On the strain along [11-20] under uniaxial stress at which Ta5NbN6 (P-6) attains a set mean nearest-neighbour distance

Sought: the strain along [11-20] under uniaxial stress at which the mean nearest-neighbour distance of Ta5NbN6 (P-6) reaches 2.0814 Å, within 0.0010 Å. This is answered by calculations with PBEsol in VASP. No settings other than -2.4, -1.2, 0, +1.2 and +2.4 % are available for runs.

A first run at 0 % gives 2.0765 Å. The value so far is too low. Since stretching a crystal usually moves its atoms apart, +1.2 % was run next. It gave 2.0791 Å.

A linear estimate from the last two runs puts the target near +2.3 %. The closest setting available is +2.4 %, which gives 2.0819 Å. With this, the target of 2.0814 Å is matched within the tolerance. The search ends here.